On the choice of biaxial strain in the (0001) plane that gives YScB2O6 (R-3) a desired density

For YScB2O6 (R-3), the aim is to find the biaxial strain in the (0001) plane at which the density comes to 3.734 g/cm³ within 0.005 g/cm³. Calculations with r2SCAN, carried out in VASP, settle the matter. The search is confined to the settings 0, +1, +2 and +3 %, since these are the only ones at which a run can be made.

We begin at +2 %, where the calculation gives 3.761 g/cm³. It is known that stretching a crystal usually lowers its density. With the current value too high, this fixes the side on which the search must continue, and the run with +3 % returned 3.731 g/cm³. This meets the target 3.734 g/cm³ within the tolerance, which concludes the search after two runs.